**The pressure at which CsAu (CsCl type) reaches a target lattice parameter a**

At which pressure does the lattice parameter a of CsAu (CsCl type) come to 4.100 Å? We accept results within 0.020 Å. The calculations use PBEsol in VASP 6.6.1. Only the following settings are possible for the runs: 0, 1.5, 3 and 4.5 GPa.

We begin with a run at 0 GPa. It gives 4.169 Å. The result was too high, so the setting had to change. From physics, pressure usually shortens the lattice parameters. This points to 3 GPa, which gave 3.981 Å.

From the last two runs, a straight line puts the target near 1.1 GPa. We use 1.5 GPa, which is nearest. This gives 4.058 Å. The search ends without a match. The target is 4.100 Å. The results for 0 GPa and 1.5 GPa lie on either side of it, but neither is close enough. The best is 1.5 GPa, which gave 4.058 Å. Linear interpolation puts the target at about 0.9 GPa.